Which of these 11 sheets that contain sulfur has an electron affinity of 6.166 eV, give or take 0.100 eV? We work through them one by one with LDA runs in SIESTA 5.4.2. The crystal structures were relaxed beforehand with PBEsol. From earlier calculations we already know the band gap for every candidate. Here they are:

```
candidate    band gap (eV)
Bi2Sb2Te5S             0.7
HfSn3Se4S4             0.3
HfSeS                  0.5
Ge4Te2SeS              0.8
PtSnSe2S2              0.7
HfS2                   0.9
WMoSe2S2               1.8
Hf2Sn2Se5S3            0.8
Ge4Se3S                1.0
SnSeS                  0.8
Sb2S3                  1.1
```

Among sheets that contain sulfur, a larger band gap mostly goes with a smaller electron affinity in earlier results. We use that to guide the choice.

Run 1 is Ge4Se3S, and the electron affinity comes out as 3.543 eV. Below target. Next is HfSn3Se4S4, with a smaller band gap (0.3 eV). Result: 6.158 eV. This one fits 6.166 eV within the tolerance, so the search ends here after two runs.